On the choice of shear strain between [11-20] and [1-100] that gives Mg3Cd3Te5Se (P3m1) a desired minimum direct gap

This section follows a search for the shear strain between [11-20] and [1-100] that gives Mg3Cd3Te5Se (P3m1) a minimum direct gap of 1.10 eV, within 0.01 eV, the minimum direct gap being calculated with PBE in VASP 6.6.1. Only the settings 0, +1.5, +3 and +4.5 % are open to calculation, which means that the value in question has to be located within this fixed set.

We begin at 0 %, where the calculation gives 1.16 eV. The search began at an end of the available settings, where the result proved too high. With every remaining option on the opposite side, the natural next step was +1.5 %, and it produced 1.12 eV. The direction was right but the step too small, so the next run is made further on, at +3 %, and gives 1.09 eV. The value is within the tolerance, so the search stops at this point.